**Volume per atom of Ca2WTeO8 (I-4) as a function of biaxial strain in the (100) plane**

Task: find the biaxial strain in the (100) plane that brings the volume per atom of Ca2WTeO8 (I-4) to 13.36 Å³ (tolerance 0.02 Å³). Method: MACE-MPA-0, program: MACE. The calculations are restricted to the settings -3, -2, -1 and 0 %.

Starting at 0 % gives 13.73 Å³.

The current result is too high. It is known that stretching a crystal usually gives it more volume. The search therefore moves to -2 %, which yields 13.48 Å³.

The linear estimate from the last two runs is about -3.0 %. The next run is at the nearest setting, -3 %, and gives 13.37 Å³.

The deviation from the target 13.36 Å³ is within the tolerance. The search ends here.